Which of 12 crystals that contain arsenic has a band gap of 0.744 eV, within 0.050 eV? The band gap is calculated for one candidate at a time with PBE+D3(BJ) in GPAW. All structures used here had first been relaxed with PBE. The mean atomic mass of each candidate is already known and is listed below.

```
candidate     structure  mean atomic mass (u)
Al2Ga4AsP2N3         C2                  42.6
InBSbAs            P3m1                  80.6
AlGa5As3P3           Pm                  57.8
GaBAs2              R3m                  57.6
GaAlAs2             R3m                  61.6
AlGaIn2As2P2         Cm                  67.3
AlAs           wurtzite                  51.0
GaAlAs2            Ima2                  61.6
Al2Ga4As3P3          Cm                  54.2
AlGaIn2As2N2       Pmm2                  63.0
Al2Ga3As3P2        Imm2                  55.0
Ga3InAs3N          Pmm2                  70.3
```

Among crystals that contain arsenic, a higher mean atomic mass has mostly gone with a smaller band gap in earlier results, and the choice is guided by this. Starting with Al2Ga4As3P3, one obtains 1.019 eV. The value lies above the target, so AlGa5As3P3, whose mean atomic mass of 57.8 u is higher, is calculated next, giving 1.004 eV. The result exceeds the target. The next candidate is therefore AlGaIn2As2N2, whose mean atomic mass is higher at 63.0 u, and it yields 0.000 eV. The value lies below the target, so GaAlAs2 (R3m), whose mean atomic mass of 61.6 u is lower, is calculated next, giving 0.714 eV. With the target of 0.744 eV met within the tolerance, the search ends here, after four runs, with this crystal.